### Determination of the biaxial strain in its plane that sets the band gap of ZrHfSe4 (single layer)

Target: a band gap of 0.528 eV for ZrHfSe4 (single layer), within 0.020 eV. Variable: biaxial strain in its plane. Method: PBE in GPAW. Structural relaxation was done in advance, with PBEsol. Only the settings 0, +1, +2 and +3 % are accessible to the calculations.

At 0 %, the first calculation yields 0.278 eV.

Because the starting setting lies at the edge of the range and its result is too low, the remaining settings all lie on one side. Of these, +1 % is run next and yields 0.405 eV.

Fitting a straight line to the last two results puts the target near +2.0 %. The run is made at +2 %, the nearest available setting, and gives 0.524 eV.

With this result inside the tolerance of the target, the search is complete.